Finding the biaxial strain in the (100) plane that gives Al3InP4 (Amm2) the wanted density

Using SIESTA with WC, we search for the biaxial strain in the (100) plane at which the density of Al3InP4 (Amm2) comes to 3.042 g/cm³ within 0.008 g/cm³. Runs can be carried out at -2, -1, 0, +1 and +2 % but not in between or beyond these settings.

At −1 %, the starting point, the result is 3.063 g/cm³. So far the value is too high. Since stretching a crystal usually lowers its density, the next run moves to the side that this points to, with +1 %, and gives 2.982 g/cm³. Because the target sits between the values at −1 % and +1 %, we choose 0 % next and obtain 3.023 g/cm³. This search finds no suitable setting. The closest result is 3.023 g/cm³, from 0 %, and it belongs to the neighbouring pair −1 % and 0 %, whose results lie on either side of the target of 3.042 g/cm³ without either being within the tolerance. A straight line between them reaches the target at roughly −0.5 %.

All runs mentioned above appear in the table below, arranged in the order in which they were performed.

```
strain (%)	density (g/cm³)
-1	3.063
1	2.982
0	3.023
```